What pressure brings Sn (I4_1/amd) to the wanted lattice parameter c

Problem: find the pressure for which the lattice parameter c of Sn (I4_1/amd) is 3.09 Å, within 0.01 Å. Method: calculations with PBEsol, carried out in GPAW. Keep in mind that the crystal can be computed at 0, 1.5, 3 and 4.5 GPa only.

The first run, at 1.5 GPa, gives 3.13 Å.

The value so far is too high. Since pressure usually shortens the lattice parameters, the next setting to try is 4.5 GPa, which gives 3.09 Å.

That result is close enough to 3.09 Å, and the search stops after two runs.